Runs with rVV10 in Quantum ESPRESSO are used to find the pressure at which AlS (P6_3/mmc) reaches a density of 2.477 g/cm³. A deviation of up to 0.010 g/cm³ is accepted. We can run at 0, 1.5, 3 and 6 GPa. No other settings are possible.

The search begins with a run at 0 GPa, which gives 2.198 g/cm³. The value so far is too low. We know that pressure raises the density. This points to 1.5 GPa as the next setting. It gives 2.287 g/cm³.

A straight line through the last two runs reaches the target at about 4.7 GPa. The nearest available setting is 6 GPa. It gives 2.471 g/cm³. This falls within the tolerance of the target value, 2.477 g/cm³. The search ends after three runs.